Selecting from crystals that contain lithium by electronic permittivity

This section identifies which of 15 crystals that contain lithium has an electronic permittivity of 2.4, within 0.1. We calculated candidates one by one with PBE in VASP.

Earlier calculations give the minimum direct gap of every candidate. These values are listed below.

| candidate | structure | minimum direct gap (eV) |
|---|---|---|
| LiYSO | P3m1 | 2.62 |
| CsLiSO4 | P6_3 | 5.44 |
| Li4H3ClO3 | P2_1/m | 4.69 |
| LiScO2 | P-6m2 | 3.06 |
| Cs2LiLuCl6 | Fm-3m | 5.37 |
| K3LiCr2O8 | P-3m1 | 2.83 |
| Li2PdO2 | Immm | 1.69 |
| Li2TaAsO6 | P4/m | 1.52 |
| LiF | rock salt | 8.88 |
| NaLiCl2 | P4/mmm | 5.43 |
| LiAl5S8 | F-43m | 2.21 |
| KLi2AuO2 | I4mm | 3.22 |
| LiZnP | half-Heusler | 1.52 |
| Li2TaNbO6 | Pmm2 | 2.05 |
| LiPbBO4 | I-4 | 1.65 |

Among crystals that contain lithium, a larger minimum direct gap mostly goes with a lower electronic permittivity, according to earlier results. This trend guided the search.

1. For Li2TaNbO6, the first candidate, the electronic permittivity is 4.5.
2. The value is too high. The next candidate, Li4H3ClO3, has a larger minimum direct gap of 4.69 eV and gives 2.3.

The result lies within the tolerance. This crystal is the one sought for a target of 2.4, found after two runs.